Among 14 sheets that contain oxygen, the aim is a work function of 6.78 eV (tolerance 0.10 eV). Candidates are calculated one by one using rev-vdW-DF2 in VASP.

For each candidate, the mean nearest-neighbour distance is known from earlier calculations and is listed below.

```
candidate,form,mean nearest-neighbour distance (Å)
MnOF,2 layers,1.8990
CuO2,4 layers,1.9365
CoI2O8,single layer,1.8274
TiClO,2 layers,2.1279
PdWO4,2 layers,1.9486
TaMoO4,single layer,2.0533
TiBrO,2 layers,2.2147
CuSn2O3,single layer,2.1505
IrO2,"turned 180°, O over a deeper O",2.0266
FeClO,single layer,2.0493
CoO2,single layer,1.8678
VClO,2 layers,2.0827
NbFeSe2O2,2 layers,2.1362
In2O,"turned 180°, In over a deeper In",2.4426
```

Guided by earlier results for sheets that contain oxygen, in which the work function is mostly smaller where the mean nearest-neighbour distance is larger, the search proceeds accordingly. The search begins with TiClO. Its calculated work function is 5.39 eV. The value is too low. Next comes PdWO4, with a smaller mean nearest-neighbour distance of 1.9486 Å, giving 6.69 eV. This crystal meets the target of 6.78 eV within the tolerance, so the search stops here.